**Screening crystals that contain lead for a target shear modulus**

Among 13 crystals that contain lead, which one has a shear modulus of 6.42 GPa? The tolerance is 0.80 GPa. Candidates are calculated one after another with PET-OMAD-S in UPET 0.3.1.

Earlier calculations provide one mean nearest-neighbour distance per candidate. The table lists these values.

\begin{tabular}{lrr}
\hline
candidate & structure & mean nearest-neighbour distance (Å) \\
\hline
CdPbTe2 & R-3m & 3.062 \\
Sn2PbSe2S & P3m1 & 2.936 \\
CsPbI3 & cubic perovskite & 3.380 \\
Ti4HgPbC2 & P-6m2 & 2.333 \\
SnPb3Se2S2 & Pmmm & 2.967 \\
Sn4PbS5 & I4/mmm & 2.847 \\
SiGe2Pb & P-4m2 & 2.508 \\
GePb4C3 & P-4m2 & 2.355 \\
SiSnPbC & Pmm2 & 2.359 \\
Pb4Te2SeS & C2/m & 3.049 \\
HgPbTe2 & R-3m & 3.068 \\
Pt2SnPb7 & Cm & 2.862 \\
SiSn2Pb5 & R3m & 2.817 \\
\hline
\end{tabular}

Among crystals that contain lead, a larger mean nearest-neighbour distance mostly goes with a lower shear modulus. The search uses this rule to choose the next candidate.

1. Candidate one is CdPbTe2. Its calculated shear modulus is 19.33 GPa.
2. Too high, so we move to a larger mean nearest-neighbour distance. The candidate is CsPbI3, at 3.380 Å. The calculation yields 6.78 GPa.

This is the crystal that was looked for. No further candidates need to be checked.